For Hf2V2CN3 (C2/m), the biaxial strain in the (100) plane is varied until the density comes to 10.175 g/cm³ within 0.020 g/cm³. Method: PBEsol, program: the unnamed code. Calculations can be carried out at 0, +1, +2 and +3 % and at no other settings.

Run 1, at +1 %: 10.303 g/cm³. The value so far is too high. Since stretching a crystal usually lowers its density, the next setting was taken on the side this indicates: +2 %, which gave 10.172 g/cm³. This meets the target of 10.175 g/cm³ within the tolerance. No further runs were made.